# Adjusting the strain along [100] under uniaxial stress to reach a target uniaxial stress in ZrCl4 (P2/c)

For ZrCl4 (P2/c), the aim was to find the strain along [100] under uniaxial stress at which the uniaxial stress reaches −0.194 GPa, to within 0.030 GPa. The calculations were made with PBE+D3(BJ) in GPAW 26.7.0. As it stands, we can compute results at -2.4, -1.2, +1.2 and +2.4 % and at no other settings.

The calculation at +1.2 %, the first of the series, gave 0.159 GPa. With the result too high, I relied on the fact that more stretching needs more tensile stress. That points towards −2.4 %, which gave −0.368 GPa. On a straight line through the two latest runs, the target falls at about −1.2 %. The run at −1.2 %, the closest available, gave −0.175 GPa. As this is within the tolerance, no further runs were needed. The search took three runs in total.